Task: find which of 10 crystals that contain phosphorus has a minimum direct gap of 1.0 eV, within 0.1 eV. Minimum direct gap is calculated one candidate at a time with r2SCAN in VASP 6.6.1.

The candidates and their volumes per atom, from earlier calculations:

| candidate | volume per atom (Å³) |
|---|---|
| AlIn5As4P2 (Pmm2) | 26.497 |
| AlGa3Sb3P (Pmm2) | 26.602 |
| Al3InAs2P2 (Pm) | 22.861 |
| In8AsP7 (Cm) | 26.063 |
| Rb4HgP2 (R-3m) | 40.259 |
| Zn2GaPN4 (I-4) | 10.609 |
| Ga4As3P (Amm2) | 22.083 |
| Al5Sb2P3 (R3m) | 23.844 |
| B2AsP (R3m) | 12.663 |
| Al2GaInSb2P2 (Cm) | 25.820 |

For crystals that contain phosphorus, earlier results link a larger volume per atom to a smaller minimum direct gap in most cases. This trend guides which candidate comes next.

Al2GaInSb2P2 is calculated first and gives 0.3 eV. Al3InAs2P2 follows, chosen for its smaller volume per atom of 22.861 Å³. Result: 1.9 eV. Estimating linearly, the target corresponds to a volume per atom of about 24.525 Å³. Al5Sb2P3, at 23.844 Å³, is run next and gives 1.0 eV. The result lies within the tolerance, so the search stops at this crystal.